Task: find the strain along [010] under uniaxial stress that brings the minimum direct gap of SiO2 (Cc) to 6.407 eV. The result may deviate by 0.007 eV. We compute with r2SCAN in GPAW. We can run the calculation at -3.6, -2.4, -1.2 and 0 %, and at no other setting.

The first run is at 0 %. It gives 6.391 eV. An extreme setting was tried first. The value there is too low. Only one direction is left open. Setting -2.4 % is run next. It yields 6.456 eV. Between -2.4 % and 0 %, the value passes the target. So we run at -1.2 %. This gives 6.424 eV. The search ends without a match. Neighbouring settings -1.2 % and 0 % bracket the target 6.407 eV. Both results lie outside the tolerance. Setting 0 % comes closest, with 6.391 eV. Interpolating between the two gives about -0.6 %.